Volume per atom of In2Ni3Au (P6/mmm) as a function of biaxial strain in the (0001) plane

Target: a volume per atom of 15.90 Å³ ± 0.03 Å³ for In2Ni3Au (P6/mmm), by adjusting the biaxial strain in the (0001) plane. Calculations: PBEsol, CP2K. The calculations can be run at -2.4, -1.6, -0.8 and 0 % and at no other settings.

A first run at 0 % yields 16.42 Å³. So far the result is too high. It is known that stretching a crystal usually gives it more volume, so −0.8 % is the next setting to try. It gives 16.24 Å³. The last two runs, joined by a straight line, point to about −2.31 %. The closest setting we can use is −2.4 %, giving 15.88 Å³. With this result inside the tolerance, the search is complete.